**Which of the crystals of space group R3m that contain sulfur reaches a given density**

Among 9 crystals of space group R3m that contain sulfur, we look for one with a density of 4.32 g/cm³ within 0.09 g/cm³, calculating the density with HSE06 in the unnamed code for one candidate at a time. Each candidate comes with a known mean atomic mass, collected in the table below.

```
candidate	mean atomic mass (u)
ZnAlPS	38.85
AlCdAsS	61.59
CuCSN	30.41
Cu3AsSe3S	66.82
Zn2Cd2SeS3	66.34
Sn4Se7S	88.31
MgGaInS4	48.16
Zn2Cd3Te3S2	91.49
GaCdAsS	72.28
```

Among crystals of space group R3m that contain sulfur, a higher mean atomic mass mostly goes with a higher density, according to earlier results. The search uses this to pick the next candidate.

The first candidate is Zn2Cd3Te3S2, and its density comes out as 5.28 g/cm³. The result is too high. A lower mean atomic mass points to GaCdAsS, with 72.28 u, and the calculation gives 4.98 g/cm³. The value exceeds the target, so we move to AlCdAsS, whose mean atomic mass of 61.59 u is lower. It gives 4.27 g/cm³. This crystal meets the target of 4.32 g/cm³, and the search stops.